We look for the biaxial strain in the (001) plane that brings the minimum direct gap of Al4As3P (Pmm2) to 1.243 eV. A deviation of 0.010 eV is allowed. The method is PBEsol, in GPAW. The available settings are 0, +1, +2 and +3 %, and no others.

Start at 0 %. The result is 1.298 eV. The first run sat at an end of the range. Its value was too high. So only the settings on one side are left. We try +2 % next and get 1.137 eV.

From the last two runs, a straight line puts the target at about +0.7 %. The nearest setting is +1 %. There we get 1.241 eV. The value lies within the tolerance, so we stop.